### Finding the biaxial strain in the (0001) plane that gives MgCdSn2O6 (R3) the wanted minimum direct gap

We looked for the biaxial strain in the (0001) plane at which the minimum direct gap of MgCdSn2O6 (R3) comes to 1.50 eV, give or take 0.02 eV. All runs were done with PBE in VASP. Keep in mind that results exist only at -2, -1, 0, +1 and +2 %.

We start at -1 %, which gives 1.78 eV.
The target is lower than that, but one point isn't enough to know which way to go. A run at +1 % gives 1.60 eV.
A straight line through the last two runs reaches the target at about +2.1 %. The nearest available setting is +2 %, which gives 1.49 eV.
That counts as a match for the target, and the search ends here after three runs.

Below is every run from this entry, sorted by when it was made.

```
strain (%)  minimum direct gap (eV)
-1                             1.78
1                              1.60
2                              1.49
```